Using PET-OMAD-S in UPET, the maximum zone-centre phonon frequency without LO shift was computed candidate by candidate to find, among 13 crystals of space group P6_3mc, one at 195 cm⁻¹ within 20 cm⁻¹. For all candidates, the mean atomic mass was available beforehand and is listed below.

```json
[
  {"candidate": "TaSiC2", "mean atomic mass (u)": 58.3},
  {"candidate": "TaGaC2", "mean atomic mass (u)": 68.7},
  {"candidate": "MgZnCdTe3", "mean atomic mass (u)": 97.5},
  {"candidate": "ZnTe", "mean atomic mass (u)": 96.5},
  {"candidate": "NbSiC2", "mean atomic mass (u)": 36.3},
  {"candidate": "LiLaGe", "mean atomic mass (u)": 72.8},
  {"candidate": "CdS", "mean atomic mass (u)": 72.2},
  {"candidate": "KHgSb", "mean atomic mass (u)": 120.5},
  {"candidate": "NaHgP", "mean atomic mass (u)": 84.9},
  {"candidate": "ZnSe", "mean atomic mass (u)": 72.2},
  {"candidate": "NaCdP", "mean atomic mass (u)": 55.5},
  {"candidate": "HgS", "mean atomic mass (u)": 116.3},
  {"candidate": "WSiC2", "mean atomic mass (u)": 59.0}
]
```

Earlier results for crystals of space group P6_3mc showed that those with a higher mean atomic mass mostly had a lower maximum zone-centre phonon frequency without LO shift. This trend guided the choice of candidates.

The search started with ZnSe and obtained 234 cm⁻¹. This result was too high, so a crystal with a higher mean atomic mass was taken next: LiLaGe, with 72.8 u, gave 377 cm⁻¹. The result for LiLaGe moved away from the target, contrary to the rule of thumb, so the mean atomic mass did not determine the outcome alone. The search continued. As the result was too high, NaHgP followed, with a higher mean atomic mass of 84.9 u. It gave 237 cm⁻¹. The last two results, joined by a straight line, pointed to a mean atomic mass of about 88.5 u. Among those left, ZnTe was closest at 96.5 u, and it gave 197 cm⁻¹. The result met the target of 195 cm⁻¹ within the tolerance, and this crystal was taken as the one sought.